Which of 11 crystals of space group R-3m has a maximum zone-centre phonon frequency without LO shift of 134 cm⁻¹, within 20 cm⁻¹? We answer this by calculating the maximum zone-centre phonon frequency without LO shift with r2SCAN in VASP 6.6.1, one candidate after the other. The table below lists the mean nearest-neighbour distance of every candidate, as known from earlier calculations.

| candidate | mean nearest-neighbour distance (Å) |
|---|---|
| InHg | 3.054 |
| Rh3Si2Se2 | 2.443 |
| GaInN2 | 2.194 |
| Al2CO | 1.948 |
| CdPbTe2 | 3.112 |
| MgHgS2 | 2.392 |
| CoPdO2 | 1.922 |
| BaSiF6 | 1.834 |
| Pd | 2.757 |
| MgSn | 3.014 |
| CaHgO2 | 2.081 |

To choose the next candidate, the workflow relies on earlier results for crystals of space group R-3m: in these, a larger mean nearest-neighbour distance mostly comes with a lower maximum zone-centre phonon frequency without LO shift.

First up is BaSiF6, with a result of 726 cm⁻¹. Too high, so we choose a larger mean nearest-neighbour distance. The next candidate is MgSn (3.014 Å), which gives 260 cm⁻¹. Since the value is too high, we pick CdPbTe2, whose mean nearest-neighbour distance is larger at 3.112 Å. The calculation gives 114 cm⁻¹. That settles it after three runs: this crystal is the one we were looking for.